Calculations with HSE06@PBE in GPAW 26.7.0 were run one candidate at a time to find which of 12 films with (11-20) faces had an electron affinity of 1.93 eV, within 0.04 eV. The calculations started from crystal structures that had been relaxed with PBE. Before the search began, we collected the band gap of each candidate from earlier calculations, as shown in the table.

```
candidate              crystal structure                     film  band gap (eV)
MgBe3O4(11-20)                      P3m1                    4.3 Å           5.34
Zn2TeSe(11-20)                       R3m                    4.2 Å           3.21
Al2O3(11-20)                        R-3c                    7.2 Å           4.93
Al2InP3(11-20)                      P3m1                    8.0 Å           2.14
CdZnS2(11-20)                       P3m1                    4.0 Å           3.66
GaInN2(11-20)                        R3m                    8.5 Å           1.43
MgCdSeS(11-20)                      P3m1                    4.2 Å           3.60
MgGeN2(11-20)                       P3m1                    9.7 Å           1.86
Ga5In10Sb4As11(11-20)                  –  11 Å, Sb at the surface           1.10
MgZnSe2(11-20)                       R3m                    8.3 Å           3.13
ZnS(11-20)                      wurtzite                    3.8 Å           4.23
Al2SbAs(11-20)                       R3m                    4.2 Å           2.34
```

Earlier results for films with (11-20) faces showed that those with a larger band gap mostly had a smaller electron affinity, and this guided the choice of candidates. We started with GaInN2(11-20), which gave 4.63 eV. With the result too high, we chose MgBe3O4(11-20), whose band gap of 5.34 eV was larger. Its calculation gave 1.93 eV. With this result close enough to 1.93 eV, the search among the crystals was complete.